### Screening crystals of space group R3m by Fermi velocity

We searched 9 crystals of space group R3m for a Fermi velocity of 2.17 ×10⁵ m/s within 0.09 ×10⁵ m/s, running WC in FLEUR on one candidate at a time. Before these calculations, the crystal structures were relaxed with PBEsol. The mean atomic mass was already known for each candidate and is listed below.

```
candidate,mean atomic mass (u)
NiAgPI,81.1
HfTiSiN,67.1
VWN,82.9
WMoSi,102.6
NiAgPBr,69.4
RuSnAs2,92.4
NiAgPCl,58.2
KTiSe2,61.2
Mn2NiCu,58.0
```

Earlier results for crystals of space group R3m showed that those with a higher mean atomic mass mostly had a higher Fermi velocity, and this guided the choice.

The search began with NiAgPI, at 3.37 ×10⁵ m/s.

To bring the value down, we picked KTiSe2, with a lower mean atomic mass of 61.2 u, and obtained 2.13 ×10⁵ m/s.

With this result the crystal was identified, and the search was complete.